Target: a mean nearest-neighbour distance of 2.4557 Å for BeAl (WC type), within 0.0050 Å. Setting: pressure. Method: LDA in GPAW. Calculations are available only at 0, 4, 8, 12 and 16 GPa.

Run one uses 0 GPa and gives 2.5088 Å.

So far the value is too high. The next setting is 8 GPa, chosen because pressure usually brings the atoms closer together. It gives 2.4548 Å.

This is within the tolerance of the target, so the search stops.